My aim in this section is to find the biaxial strain in the (0001) plane at which Sc2Ge2Se2S3 (P3m1) attains a volume per atom of 22.696 Å³, to within 0.030 Å³. The calculations were done with rVV10, using VASP. Calculations are available only at the following settings: -1, -0.5, 0, +0.5 and +1 %.

I started the search at 0 %, where the value comes out as 22.563 Å³. It is known that stretching a crystal usually gives it more volume. With the current value too low, this points me towards +1 %, where the result is 22.852 Å³. The straight line through the previous two results meets the target near +0.46 %. I chose +0.5 % as the closest setting and obtained 22.709 Å³. With this result inside the tolerance, no further runs are needed. The search took three runs.